## Films with (100) faces with a given ionisation energy

Which of 14 films with (100) faces has an ionisation energy of 5.640 eV, within 0.100 eV? The ionisation energy is calculated for one candidate at a time with revPBE in SIESTA. The crystal structures were relaxed beforehand with PBEsol. The band gap of each candidate, known from earlier calculations, is listed below.

| candidate | crystal structure | film | band gap (eV) |
|---|---|---|---|
| Zr2SO3(100) | – | 10 Å, S at the surface | 1.42 |
| InHO2(100) | Pmn2_1 | 9.9 Å | 1.80 |
| Zr2SeO3(100) | – | 10 Å, Se at the surface | 0.74 |
| NaLiAsPN4(100) | I-4 | 12.4 Å | 1.19 |
| Mg2CdO3(100) | C2/m | 19.8 Å | 1.92 |
| ZrTiO4(100) | C2/m | 5.1 Å | 2.32 |
| HfO2(100) | P4_2/nmc | 3.6 Å | 4.01 |
| Ga2O3(100) | C2/m | 17.9 Å | 2.32 |
| Si2GeC(100) | Pmn2_1 | 10.1 Å | 0.30 |
| BaScIO2(100) | Cmcm | 12.1 Å | 1.84 |
| Pb4TeSe3(100) | C2/m | 7.1 Å | 0.33 |
| TiWO4(100) | Imm2 | 8.0 Å | 0.20 |
| ZrO2(100) | P2_1/c | 15.2 Å | 3.45 |
| HfSiO4(100) | Pmn2_1 | 7.5 Å | 3.50 |

Candidates are selected according to a trend among films with (100) faces: earlier results show that a larger band gap mostly goes with a higher ionisation energy.

Starting with HfO2(100), the result is 5.850 eV.

To lower the result, ZrO2(100), with a smaller band gap of 3.45 eV, is calculated next: 6.901 eV.

Against the rule of thumb, ZrO2(100) lies further from the target, a sign that band gap is not all that counts. To lower the result, BaScIO2(100), with a smaller band gap of 1.84 eV, is calculated next: 5.640 eV.

This meets the target of 5.640 eV within the tolerance, so the crystal is the one looked for.